## A target ionisation energy among films that contain tellurium

Which of 10 films that contain tellurium has an ionisation energy of 5.460 eV, within 0.030 eV? The ionisation energy is calculated with r2SCAN in VASP 6.6.1, one candidate at a time. The calculations start from structures already relaxed with PBEsol. From earlier calculations, the band gap of every candidate is already known.

```
candidate,crystal structure,film,band gap (eV)
GaCuTe2(110),I-42d,8.5 Å,1.03
HfPtSn2Te8(110),–,"11 Å, Hf at the surface",0.39
NaBiTe2(11-20),R3m,5.2 Å,1.20
CdHg2Te2Se(010),–,"14 Å, Se at the surface",0.65
Sn5Te4Se(11-20),R-3m,4.4 Å,1.04
Sb4Te5Se(010),Cm,8.5 Å,0.94
YAgTe2(100),P-42_1m,13.8 Å,1.13
CdTe(110),zinc blende,9.2 Å,1.93
AgInTe2(11-20),R-3m,4.2 Å,2.05
GeSnTe2(010),Cm,8.6 Å,0.61
```

For films that contain tellurium, earlier results show that the ionisation energy is mostly higher when the band gap is larger, so the next candidate is chosen with that in mind. The first calculation, for GaCuTe2(110), gives 4.881 eV. That lies below the target. Choosing a larger band gap leads to CdTe(110), at 1.93 eV, which gives 5.512 eV. Too high, so the search moves to a smaller band gap. NaBiTe2(11-20), at 1.20 eV, gives 5.449 eV. This crystal meets the target within the tolerance, which ends the search.